Target: a mean nearest-neighbour distance of 2.289 Å ± 0.001 Å for Co2SiGe (P2_1), by adjusting the thickness of a film with (001) faces. Calculations: r2SCAN, VASP. Only the settings 4.5, 9, 13.5 and 17.9 Å are available for runs.

Starting at 4.5 Å, the result is 2.270 Å. 9 Å is tried next and gives 2.274 Å. It was the only direction left, because the first run used an extreme setting and its value was too low.

This moves toward the target without reaching it. Going on to 13.5 Å gives 2.289 Å. That is close enough to the target of 2.289 Å, and no further runs are needed.